This section records a search for the thickness of a film with (010) faces at which the mean nearest-neighbour distance of MgSiN2 (Pna2_1) equals 1.798 Å to within 0.002 Å. All runs used PET-MAD-S 1.6+D3(BJ) in UPET 0.3.1. The answer has to come from runs at 6.5, 9.7, 13 and 16.2 Å, as I cannot run at any other setting.

At 13 Å, the first run gives 1.792 Å. This is below the target. To learn which way to go, I made a second run at 6.5 Å and obtained 1.766 Å. The last step went the wrong way, so I ran 16.2 Å, on the other side. It gives 1.797 Å. That result lies close enough to the target of 1.798 Å, and the search stops after three runs.